## Searching among crystals that contain hafnium for a given product of resistivity and mean free path

Our search covers 13 crystals that contain hafnium. The target is a product of resistivity and mean free path of 17.662 ×10⁻¹⁶ Ω m² with a tolerance of 0.600 ×10⁻¹⁶ Ω m². Each step is one calculation with r2SCAN in the unnamed plane-wave code. Before we begin, it helps to see what is known. Earlier calculations give the following volumes per atom for the candidates.

| candidate | volume per atom (Å³) |
|---|---|
| Hf3C2N (I4/mmm) | 12.2 |
| Hf2PC (R3m) | 19.4 |
| HfTiCN (R3m) | 11.0 |
| Hf2Al3Rh (R-3m) | 16.6 |
| HfTaVC3 (Imm2) | 10.9 |
| HfTaN2 (P-3m1) | 11.3 |
| HfB (Cmcm) | 12.9 |
| Hf2AlCu (Heusler) | 17.7 |
| HfNb2CN2 (I4/mmm) | 11.3 |
| HfTa3Si2 (Fmm2) | 16.5 |
| HfTiSi2Ge2 (F222) | 15.9 |
| Hf2CO (R3m) | 15.3 |
| HfTiC (R3m) | 14.7 |

In earlier results for crystals that contain hafnium, crystals with a larger volume per atom mostly show a larger product of resistivity and mean free path. The choice of candidate follows this trend.

We start the search with HfTaVC3 and obtain 10.617 ×10⁻¹⁶ Ω m².

Too low. To bring the value up, we move to a larger volume per atom. The next candidate is HfTiC with 14.7 Å³, and it gives 12.581 ×10⁻¹⁶ Ω m².

The value is below the target. We therefore choose Hf2Al3Rh, which has a larger volume per atom of 16.6 Å³, and obtain 13.361 ×10⁻¹⁶ Ω m².

We are below the target, so the next crystal should have a larger volume per atom. Hf2PC fits, with 19.4 Å³, and gives 17.303 ×10⁻¹⁶ Ω m².

This is within the tolerance of the target, so this crystal is the one we were looking for.